Using PBE in VASP, I searched for the biaxial strain in the (001) plane that gives CdTe (zinc blende) a band gap of 0.42 eV, within 0.01 eV. My calculations cover 0, +1.2, +2.4 and +3.6 % and nothing else.

Starting at 0 %, I get 0.57 eV. At the extreme setting used first, the computed value is too high. The remaining settings lie on a single side, and +2.4 % is taken next. It gives 0.42 eV. With this, the search is done. The result is within the tolerance, and it took two runs.